## Crystals of space group P6_3/mmc with a target minimum direct gap: a computational search

To identify which of 11 crystals of space group P6_3/mmc has a minimum direct gap of 1.0 eV within 0.1 eV, we compute the minimum direct gap of individual candidates sequentially with LDA in CP2K.

For each candidate, the mean nearest-neighbour distance has been determined in earlier calculations. These values are collected below.

```
candidate  mean nearest-neighbour distance (Å)
ScTlS2                                  2.6870
GaAgO2                                  2.0055
SiC                                     1.7651
InSe                                    2.6280
InTe                                    2.7858
Zr2SN2                                  2.2393
MgS2                                    2.2472
ScN                                     2.1149
CrSe2                                   2.3872
Na3Sb                                   3.0643
GaCuS2                                  2.1881
```

As earlier results for crystals of space group P6_3/mmc show, candidates whose mean nearest-neighbour distance is larger usually have a minimum direct gap that is smaller. The search is steered by this trend.

The search starts with CrSe2, which gives 0.8 eV. The value lies below the target. The next candidate, Zr2SN2, has a smaller mean nearest-neighbour distance of 2.2393 Å and gives 1.6 eV. From a straight line through the last two results, a mean nearest-neighbour distance of about 2.3502 Å is expected to meet the target. The remaining candidate nearest to this is MgS2, at 2.2472 Å, giving 1.0 eV. With this result, the desired crystal has been found after three runs in total.